My question here is simple: what strain along [110] under uniaxial stress brings the minimum direct gap of Al4SbAsP2 (P-42m) to 0.94 eV, give or take 0.02 eV? To find out, I ran G0W0@PBE calculations in VASP. The structures themselves come from an earlier relaxation with PBE. Only the following settings could be computed: -3.6, -2.4, -1.2 and 0 %.

At 0 %, the result is 1.13 eV. At the edge of the available range, the first setting gives a value above the target. The search is thus restricted to one side. Setting -2.4 % is tried next and yields 0.93 eV. That is close enough to the target of 0.94 eV, so the search ends after two runs. An interpolation between the runs suggests that exactly 0.94 eV is reached near -2.28 %.